Search over biaxial strain in the (11-20) plane for a chosen in-plane stress of CuAuSnBi (P3m1)

Calculations with PBE in the unnamed plane-wave code were used to find at which biaxial strain in the (11-20) plane the in-plane stress of CuAuSnBi (P3m1) came to 1.6 GPa, within 0.2 GPa. Calculations could be carried out only at -2, -1, +1 and +2 %.

Starting at +1 %, the calculation returned 0.9 GPa. The value so far was too low. Since more stretching needs more tensile stress, the next run used +2 %, which gave 1.6 GPa. This lay within the tolerance, and no further settings were tried.